### Finding a crystal with a given density of states near the Fermi level among crystals of space group F-43m that contain tin

Among 8 crystals of space group F-43m that contain tin, we look for a density of states near the Fermi level of 0.657 states/eV per atom with a tolerance of 0.010 states/eV per atom. The density of states near the Fermi level of each candidate is calculated with revPBE in GPAW 26.7.0, one at a time.

We already know the mean atomic mass of each candidate. These values are listed here.

| candidate | mean atomic mass (u) |
|---|---|
| Cu2AgSn | 88.42 |
| Ni2AgSn | 85.99 |
| Ni2PdSn | 85.63 |
| CoNi2Sn | 73.76 |
| Ni2AuSn | 108.27 |
| InAuPtSn | 156.40 |
| Ni2CuSn | 74.91 |
| CuAuPtSn | 143.58 |

To decide which candidate to try, we use what is known about crystals of space group F-43m that contain tin. Earlier results show that those with a higher mean atomic mass mostly have a lower density of states near the Fermi level.

Candidate 1 is Cu2AgSn, with a calculated density of states near the Fermi level of 0.232 states/eV per atom.

This is too low, so the next candidate should have a lower mean atomic mass. We take CoNi2Sn, whose mean atomic mass is 73.76 u. It gives 1.467 states/eV per atom.

Linear estimate: a mean atomic mass of about 83.38 u. Nearest candidate left: Ni2PdSn, with 85.63 u. Result: 0.700 states/eV per atom.

From the last two results, a straight line points to a mean atomic mass near 86.30 u. Ni2AgSn is nearest among those left, with 85.99 u, and gives 0.649 states/eV per atom.

No further crystals need to be checked, because this result is within the tolerance. This crystal is the one that was looked for.